# Crystals that contain lead: selection by formation energy

Among 8 crystals that contain lead, a crystal is sought whose formation energy is 0.182 eV/atom, within 0.040 eV/atom. Each candidate is calculated in turn with PET-OMAD-S, using UPET 0.3.1.

The mean nearest-neighbour distance of every candidate is known from previous calculations and is tabulated as follows.

| candidate | mean nearest-neighbour distance (Å) |
|---|---|
| LiAlPbAs2 (Pmmm) | 2.634 |
| Si2SnPbC2 (Imm2) | 2.219 |
| LaAgPb5 (P4/mmm) | 3.133 |
| ScPb3S4 (Pm-3m) | 2.873 |
| Ge9Sn4Pb3 (P3m1) | 2.617 |
| Pb4Te2SeS (Pmm2) | 3.035 |
| MgPb2S3 (Immm) | 2.732 |
| Pb3Te2Se (I4/mmm) | 3.103 |

Earlier results for crystals that contain lead show that those with a larger mean nearest-neighbour distance mostly have a lower formation energy. This guides the choice of candidates.

1. For the first candidate, ScPb3S4, the formation energy is found to be -0.757 eV/atom.
2. This is too low, so a crystal with a smaller mean nearest-neighbour distance is taken next: Si2SnPbC2, whose mean nearest-neighbour distance is 2.219 Å. It gives 0.307 eV/atom.
3. This is too high, so a crystal with a larger mean nearest-neighbour distance is taken next: Ge9Sn4Pb3, whose mean nearest-neighbour distance is 2.617 Å. It gives 0.167 eV/atom.

With the target at 0.182 eV/atom, this result is close enough, and the search concludes with this crystal.